At what strain along [0001] under uniaxial stress does GaIn5N6 (P3m1) get a volume per atom of 14.83 Å³, within 0.01 Å³? Calculations with PET-MAD-S 1.6 in UPET 0.3.1 answer that. Runs were only possible at -1, -0.5, 0, +0.5 and +1 %, so the answer is limited to those points.

The first run, at +1 %, gives 14.93 Å³. The value so far is too high. Since stretching a crystal usually gives it more volume, the next setting to try is 0 %, which gave 14.86 Å³. Based on a straight line through the previous two runs, about -0.43 % should do it. Running at -0.5 %, the nearest option, gives 14.83 Å³. So -0.5 % does it, giving 14.83 Å³, within range of 14.83 Å³, after three runs.